Tuning the density of SnPbTeSe (P4/mmm) through the strain along [001] under uniaxial stress

The aim is to find the strain along [001] under uniaxial stress at which the density of SnPbTeSe (P4/mmm) equals 7.30 g/cm³ to within 0.02 g/cm³. I use PBEsol calculations carried out with Quantum ESPRESSO 7.5. For this question I was limited to -3, -1.5, 0, +1.5 and +3 %.

My first run, at -1.5 %, gives 7.52 g/cm³.

At this point my result was too high. It is known that stretching a crystal usually lowers its density, so the next setting I chose was +1.5 %, and it yielded 7.31 g/cm³.

This is close enough to 7.30 g/cm³ to meet the tolerance, and I stopped there.